The question was which of 10 crystals that contain manganese had a volume per atom of 9.8 Å³, within 0.2 Å³. We calculated the volume per atom one candidate at a time, with PBE in VASP. For each candidate, the mean atomic mass was known in advance. The table gives it.

```
candidate   structure  mean atomic mass (u)
NdMn9Si2     I4_1/amd                  57.9
MnCoBiSb3          Pm                 114.7
MnPd2Bi          Pmma                 119.2
Mn3Ni2Si        Fd-3m                  51.7
Mn5Ni8Sn3        R-3m                  68.8
MnFePt2        P4/mmm                 125.2
VMn2BiO7           Cm                  43.8
Zr2NbMn8Al       P3m1                  61.8
MnFe4Co2Pt     P4/mmm                  73.9
Mn4CoB2P       I4/mcm                  41.4
```

We relied on a trend seen in crystals that contain manganese. Where the mean atomic mass was higher, the volume per atom was mostly larger too. The next candidate was picked on that basis.

The first candidate was NdMn9Si2. Its volume per atom came out as 12.9 Å³. The result was above the target. We chose Mn4CoB2P, whose mean atomic mass was lower at 41.4 u. It gave 9.8 Å³. This was the crystal we were looking for. The search stopped.